# Pressure and the volume per atom of LaSc2AlO6 (R3): locating a target value

Find the pressure for which the volume per atom of LaSc2AlO6 (R3) equals 11.50 Å³, within 0.04 Å³. The calculations use PBE and run in VASP 6.6.1. The runs can be done at 0, 3, 6, 9 and 12 GPa. No other settings are possible.

Start with 0 GPa. The calculation returns 12.28 Å³. The value so far is too high. We know that pressure lowers the volume per atom. So the next setting is 6 GPa, on the side this points to. It gives 11.84 Å³. The last two runs define a straight line. On it, the target lies at roughly 10.6 GPa. The closest setting we can use is 12 GPa, which gives 11.47 Å³. The target of 11.50 Å³ is reached within the tolerance. The search ends after three runs.

We now collect the runs in one table. They appear in the order in which they were made.

```
pressure (GPa)  volume per atom (Å³)
0                              12.28
6                              11.84
12                             11.47
```